The aim is to find the pressure at which NiPt2Ge2 (Amm2) has a lattice parameter a of 7.508 Å, within 0.001 Å. The lattice parameter a is calculated with PBE in VASP. Only the settings 0, 2.5, 5 and 7.5 GPa are accessible to the calculations.

The first run, at 7.5 GPa, gives 7.518 Å. Because the starting setting lies at the edge of the range and its result is too high, the remaining settings all lie on one side. Of these, 5 GPa is run next and yields 7.512 Å. A straight line through the last two runs reaches the target at about 3.3 GPa. The nearest available setting is 2.5 GPa, which gives 7.508 Å. That lies within the tolerance, so no further run is needed. Total: three runs.